### Searching crystals that contain oxygen for a target band gap

The search covers 9 crystals that contain oxygen. The goal is a band gap of 3.214 eV within 0.100 eV, calculated for each candidate in turn with PBE+D3(BJ) in VASP 6.6.1. All calculations use geometries relaxed beforehand with PBEsol. You start from the known mean atomic masses of the candidates, listed below.

```
candidate	mean atomic mass (u)
Bi2SO2 (I4/mmm)	96.4
Zn2PHO5 (P-1)	27.0
SiO2 (P6_222)	20.0
Li12Bi4SO11 (Amm2)	40.3
AlInO3 (C2/m)	38.0
ZnHgSeSO8 (Pm)	42.1
ZnHgSe2O8 (Pm)	46.0
GeO2 (P3_221)	34.9
Ba8As4H2O (I4/mmm)	94.4
```

The choice follows a trend from earlier results for crystals that contain oxygen. Where the mean atomic mass is higher, the band gap is mostly smaller.

The first candidate is Li12Bi4SO11, and its band gap comes out as 0.000 eV.

Too low, so you choose SiO2, whose mean atomic mass is lower at 20.0 u. The calculation gives 5.633 eV.

The last two points suggest, on a straight line, a mean atomic mass of roughly 28.7 u. Among the remaining crystals Zn2PHO5 is closest, at 27.0 u. Its result is 3.437 eV.

A straight line through the two latest results reaches the target at a mean atomic mass of about 27.7 u. The best match left is GeO2 (34.9 u), and it yields 3.221 eV.

That matches the target of 3.214 eV, and the search ends after four runs.